So for Ti3V2C2N3 (R3m), we're looking for the shear strain between [0001] and [1-100] where the mean nearest-neighbour distance comes out at 2.0815 Å, within 0.0020 Å. The runs are PET-OMat-S, done in UPET 0.3.1. The choices are 0, +1.8, +3.6 and +5.4 %. Those are the only settings we can run.

Start with 0 %. It comes out at 2.0941 Å. Too high at the extreme setting. So we can drop that end and look only the other way. +3.6 % is next. The result is 2.0667 Å. A linear estimate from the last two runs says about +1.7 %. Closest available is +1.8 %. It gives 2.0816 Å. Close enough to 2.0815 Å. We can stop.